Calculations with PBE+D3(BJ) in VASP were used to determine the biaxial strain in the (001) plane at which the minimum optical phonon frequency of ZrCl4 (P2/c) reaches 51.85 cm⁻¹, within 0.10 cm⁻¹. No settings other than -3.6, -2.4, -1.2 and 0 % were considered in the calculations.

At -1.2 %, the first run yields 46.76 cm⁻¹.

The value is too low. Since one run does not show which way to go, a second run is made at -3.6 %. It gives 51.89 cm⁻¹.

The deviation from the target is within the tolerance. The search was therefore closed.

From an interpolation between the runs, exactly 51.85 cm⁻¹ is expected at about -3.58 %.